Calculations with MS2, run in GPAW, can tell us at which strain along [11-20] under uniaxial stress the mean nearest-neighbour distance of GaAlP2 (P3m1) comes to 2.3672 Å, within a tolerance of 0.0006 Å. It helps to keep in mind that the calculations cover just -1.5, -0.75, 0, +0.75 and +1.5 %, and nothing beyond these settings.

A first calculation at 0 % yields 2.3722 Å.

The value so far is too high. Since stretching a crystal usually moves its atoms apart, the next setting to try is -1.5 %, on the side this points to. It gives 2.3616 Å.

A straight line through the last two runs reaches the target at about -0.71 %. The nearest available setting is -0.75 %, which gives 2.3670 Å.

This is close enough to the target of 2.3672 Å, so the search stops after three runs.